## Matching the pressure of TlCl (CsCl type) to a goal through the volume per atom

The question here is at which volume per atom the pressure of TlCl (CsCl type) reaches −5.1 GPa, within 0.2 GPa. We answer it with LDA calculations in the unnamed code. The available settings are limited to 24.705, 24.8, 25.201, 25.261, 27.298, 28.179, 30.999 and 33.372 Å³.

The first run, at 25.201 Å³, gives 0.0 GPa.

Our current value is too high, and a smaller volume means a higher pressure. The search therefore moves to 27.298 Å³, which gives −2.4 GPa.

A linear estimate from the last two runs points to about 29.657 Å³. The nearest setting we can use is 30.999 Å³, and it gives −4.5 GPa.

Still short of the target, though closer. Going further, to 33.372 Å³, we obtain −5.1 GPa.

The result is close enough to the target, so we are done after four runs.